For Zn3CdSe4 (P-43m), the biaxial strain in the (001) plane is sought at which the minimum direct gap comes to 2.001 eV, with a tolerance of 0.010 eV. Each run is an HSE06@PBE calculation in GPAW. The crystal structures used in these calculations had previously been relaxed with PBEsol. Calculations are available only at -0.8, 0, +0.8 and +1.6 %.

The first run, at -0.8 %, gives 2.031 eV. A value that is too high at the extreme setting of the range leaves only one direction open. The search continued with +0.8 % and obtained 1.963 eV. A linear estimate from the last two runs places the target near -0.09 %. The closest setting that can be used is 0 %, and it yields 2.030 eV. The search ends without a suitable setting. The target 2.001 eV lies between the results for the neighbouring settings 0 % and +0.8 %, but neither falls within the tolerance. The closest is 0 %, with 2.030 eV, and a straight line between the two results reaches the target at about +0.35 %.